# Finding the biaxial strain in the (001) plane that gives MnZnS2 (Cm) a target volume per atom

Here we search for the biaxial strain in the (001) plane that brings the volume per atom of MnZnS2 (Cm) to 21.32 Å³ within 0.02 Å³, using PET-OMat-S in UPET 0.3.1. We can only run the calculation at the following settings: -0.5, 0, +0.5 and +1 %.

We begin with +1 %, which gives 21.44 Å³. The value so far is too high. Since stretching a crystal usually gives it more volume, the next run uses 0 %, which gives 21.17 Å³. The linear estimate from the two latest results is about +0.56 %. The closest setting to that is +0.5 %, which gives 21.31 Å³. That is within the tolerance, and the search ends here.